This section searches 14 crystals that contain aluminium for a band gap of 2.2 eV, within 0.1 eV. Calculations are done individually with VASP, using PBEsol. Values of mean nearest-neighbour distance for each candidate, from earlier calculations, are listed below.

```
candidate	structure	mean nearest-neighbour distance (Å)
Al4GaSbAs4	R3m	2.474
Sc3Al2GaN6	R3	1.948
Ti4AlSi4Ge3	C2	2.565
Al5GaAs5P	Cm	2.428
TiTaAl6	Cmmm	2.696
Al5Ga2InSb2As6	Pm	2.491
YAl3Ni	Pnma	2.516
Ca4Li5Al3	P2/m	3.014
Al5InAs5P	Pm	2.444
Sc4AlN5	I4/m	2.155
Al3As2N	Cmc2_1	2.100
Zr10AlSnPb6	P-31m	2.902
Zn3AlPd2Pt2	Fmm2	2.635
LaAl2BiO6	Fm-3m	2.037
```

The selection uses a trend from earlier results for crystals that contain aluminium: where the mean nearest-neighbour distance is larger, the band gap is mostly smaller.

For Zr10AlSnPb6, the first candidate, the calculated band gap is 0.0 eV. Since the value is below the target, Al3As2N is chosen next for its smaller mean nearest-neighbour distance of 2.100 Å. It yields 1.5 eV. The result falls short of the target. The next candidate has a smaller mean nearest-neighbour distance: Sc3Al2GaN6 (1.948 Å), which gives 2.8 eV. A straight line through the last two results puts the target at a mean nearest-neighbour distance of about 2.018 Å. Of the remaining candidates, LaAl2BiO6 comes nearest (2.037 Å), and it gives 2.2 eV. With this result the target of 2.2 eV is met. This is the crystal sought.